## Dependence of the mean nearest-neighbour distance of HfO2 (P4_2/nmc) on strain along [001] under uniaxial stress

This section finds, by PET-OMat-S calculations in UPET, the strain along [001] under uniaxial stress at which the mean nearest-neighbour distance of HfO2 (P4_2/nmc) comes within 0.0006 Å of 2.0567 Å. Calculations are available only at -1, 0, +1 and +2 %.

An initial calculation at −1 % gives 2.0640 Å. Run 1 was placed at a boundary setting and returned a value above the target. All remaining candidates lie on one side of it. The next run, at 0 %, returned 2.0603 Å. By a linear estimate from the two latest runs, the target lies at about +1.0 %. The run is made at +1 %, the nearest possible setting, and gives 2.0567 Å. This meets the target within the tolerance. No further runs were made.